The task was to find the biaxial strain in the (001) plane that brought the strain normal to the plane of MgSiAs2 (I-42d) to −5.11 %, within 0.50 %. Each run was a PBEsol calculation done in the unnamed code. We restricted ourselves to -3, -1.5, +1.5 and +3 %, because no calculations could be carried out at any other setting.

We started at +1.5 % and got −2.42 %.
At this point the value was too high. We knew that a crystal that is stretched in a plane usually gets thinner across it, so we chose +3 % as the next setting, on the side that this pointed to. It gave −4.99 %.
That result fell within the tolerance of the target, and we ended the search after two runs.